Setting the minimum direct gap of MgTe (wurtzite) through control of thickness of a film with (11-20) faces

For MgTe (wurtzite), the thickness of a film with (11-20) faces is sought at which the minimum direct gap comes to 3.377 eV, with a tolerance of 0.007 eV. Each run uses HSE06 as implemented in VASP 6.6.1. The crystal structures had been relaxed beforehand with PBEsol. The available runs are restricted to the settings 6.8, 11.4, 16 and 20.5 Å.

The search starts at 6.8 Å, where the result is 3.520 eV.
Because the initial run was made at the extreme setting and its value was too high, the search could continue in one direction only. At 11.4 Å the value is 3.461 eV.
The last step brought the result closer without reaching the target. A further step to 16 Å gives 3.407 eV.
Since the last step did not go far enough, the setting is advanced to 20.5 Å, which yields 3.375 eV.
This meets the target within the tolerance, and the search is concluded.